I go through 10 crystals of space group R-3m one by one, calculating the maximum zone-centre phonon frequency without LO shift with PBEsol in the unnamed plane-wave code, until one is within 20.00 cm⁻¹ of 158.48 cm⁻¹.

The bulk modulus of every candidate is known from earlier calculations. I list them here.

```
candidate	bulk modulus (GPa)
Ga4InN5	218
Cs4HfGeCl12	11
Sc2SeS	98
Ge3Sn3N8	199
Sc2AsO	123
InCuSn	73
NbAuN2	215
Mg2Ni3B	153
GeSn4Te5	49
TaNbC2	332
```

In earlier results for crystals of space group R-3m, bulk moduli and maximum zone-centre phonon frequencies without LO shift mostly rise together, a higher bulk modulus with a higher maximum zone-centre phonon frequency without LO shift. That guides which candidate I try. I begin with Sc2AsO and get 346.43 cm⁻¹. Too high. I switch to a lower bulk modulus, choosing GeSn4Te5 at 49 GPa: 145.52 cm⁻¹. This crystal meets the target of 158.48 cm⁻¹, and the search is over.